## Selecting from crystals that contain indium by elastic constant C11

The aim is to find which of 11 crystals that contain indium has an elastic constant C11 of 349 GPa, to within 10 GPa. The elastic constant C11 is calculated for one candidate at a time with LDA in Quantum ESPRESSO. Each candidate's formation energy is already known from earlier work and is given in the table below.

| candidate | structure | formation energy (eV/atom) |
|---|---|---|
| ScInO3 | R3c | −2.890 |
| In3AsP2 | I-4m2 | −0.206 |
| ScIn3Te4 | I-42m | −0.454 |
| In3As2P | I-4m2 | −0.200 |
| InCuO2 | P6_3/mmc | −1.374 |
| Li5InTeN2 | P4/mmm | −0.546 |
| AlIn2As3 | P-3m1 | −0.124 |
| TaInNi2 | Heusler | −0.222 |
| GaInO3 | P6_3/mmc | −2.068 |
| ScInN2 | R-3m | −1.161 |
| SrIn2H2 | P-3m1 | −0.415 |

Candidates are picked using a trend seen in earlier results for crystals that contain indium, where a higher formation energy mostly goes with a lower elastic constant C11.

The first candidate is ScInN2, with an elastic constant C11 of 402 GPa. Too high, so ScIn3Te4 is chosen next for its higher formation energy of −0.454 eV/atom. Its result is 46 GPa. This is too low, so a crystal with a lower formation energy is tried next: Li5InTeN2, whose formation energy is −0.546 eV/atom. It gives 77 GPa. Search closed after three runs. On the evidence gathered, the wanted formation energy should lie between −1.161 eV/atom and −0.546 eV/atom. None of the candidates not yet calculated falls in that window. Of those calculated, ScInN2 came nearest, at 402 GPa.